Calculations with r2SCAN+rVV10 in the unnamed code are performed on one candidate at a time to find which of 11 cadmium-doped crystals that contain germanium has a change in volume per atom of 0.568 %, within 0.100 %.

As a starting point, the distance to the site's neighbours of each candidate, as determined in earlier calculations, is shown below.

```
candidate	crystal structure	defect	mean distance to neighbours (Å)
Ge3Sb2Se6	R3m	Cd-doped, cell of 33 atoms	2.8317
GeBi2Te4	R-3m	Cd-doped, cell of 28 atoms	3.0809
GeSe	Pnma	Cd-doped, cell of 32 atoms	2.6520
Ge2Sb4Te7Se	Cm	Cd-doped, cell of 28 atoms	3.0053
Ge2Sb2Te5	P-3m1	Cd-doped, cell of 36 atoms	2.8210
GeSb4Te7	P-3m1	Cd-doped, cell of 48 atoms	3.0482
Ge	P6_3/mmc	Cd-doped, cell of 72 atoms	2.5417
Mg2GeO4	spinel	Cd-doped, cell of 56 atoms	2.2205
ZnCu2GeS4	I-42m	Cd-doped, cell of 40 atoms	2.5146
GeSb4Te6S	P-3m1	Cd-doped, cell of 48 atoms	3.0377
MgZnGeSnO6	R3	Cd-doped, cell of 40 atoms	2.1380
```

The choice of candidates was guided by earlier results for cadmium-doped crystals that contain germanium, according to which those with a larger distance to the site's neighbours mostly show a smaller change in volume per atom.

The search is begun with Cd-doped MgZnGeSnO6, giving 2.034 %.

This result is too high, so a crystal with a larger distance to the site's neighbours is taken next: Cd-doped ZnCu2GeS4, with a distance to the site's neighbours of 2.5146 Å. It gives 1.316 %.

A straight-line estimate through the latest two results gives a distance to the site's neighbours of about 2.9069 Å. Of the candidates not yet calculated, Cd-doped Ge3Sb2Se6 lies nearest, at 2.8317 Å, and yields -0.743 %.

Linear estimation based on the previous two results points to a distance to the site's neighbours of about 2.6298 Å. Accordingly, Cd-doped GeSe, with 2.6520 Å, is calculated next, giving 0.214 %.

From a straight line through the last two points, the target is expected near a distance to the site's neighbours of 2.5855 Å. Among those remaining, Cd-doped Ge (2.5417 Å) is nearest, and its calculation gives 0.546 %.

This crystal meets the target within the tolerance and is thus the one being looked for.